A target density among crystals of space group P3m1 that contain carbon

The question here is which of 13 crystals of space group P3m1 that contain carbon has a density of 6.057 g/cm³, within 0.300 g/cm³. We calculate the density for one candidate at a time, using r2SCAN in the unnamed code. For every candidate we already know the mean atomic mass, as listed below.

| candidate | mean atomic mass (u) |
|---|---|
| Nb4CN3 | 53 |
| TiTaNbC3 | 60 |
| AlWMoC | 80 |
| TiTa3C2 | 102 |
| In2CO | 64 |
| Hf5TaCN5 | 96 |
| Hf3Nb3C4 | 86 |
| GeC | 42 |
| HfTiTa2Nb2C6 | 71 |
| HfTa2SiC4 | 77 |
| GeSn2C | 81 |
| Si5SnC6 | 28 |
| NbMoSiC | 57 |

To choose among the candidates, we relied on a trend seen in earlier results for crystals of space group P3m1 that contain carbon: a higher mean atomic mass mostly comes with a higher density. For AlWMoC, the first candidate, the calculated density is 10.122 g/cm³. The result is above the target. We therefore pick Nb4CN3, whose mean atomic mass is lower at 53 u, and obtain 7.990 g/cm³. The next candidate is chosen with a straight line through the last two results, which meets the target at a mean atomic mass of about 29 u. This is closest to Si5SnC6 (28 u), which gives 4.080 g/cm³. A linear estimate from the last two results gives a mean atomic mass of about 41 u. The closest remaining candidate is GeC, at 42 u. It gives 5.903 g/cm³. This is within the tolerance of the target value, so this crystal is the one we wanted and no further candidates need to be checked.